# Finding the pressure that gives YRu2Si2 (I4/mmm) the wanted lattice parameter a

This part concerns YRu2Si2 (I4/mmm). Using PBEsol calculations in the unnamed code, I search for the pressure at which its lattice parameter a is 4.059 Å, give or take 0.004 Å. I can only run calculations at the following settings: 0, 4, 8 and 12 GPa.

I started at 0 GPa, which gives 4.136 Å.

The value so far was too high. Since pressure usually shortens the lattice parameters, I moved to 8 GPa, on the side this points to, and obtained 4.081 Å.

The linear estimate from the last two runs is about 11.2 GPa. At 12 GPa, the nearest setting I can use, the result is 4.057 Å.

With that, the target of 4.059 Å is met within the tolerance, after three runs in total.

For reference, here are the runs from this report in the order in which I carried them out.

| pressure (GPa) | a (Å) |
|---|---|
| 0 | 4.136 |
| 8 | 4.081 |
| 12 | 4.057 |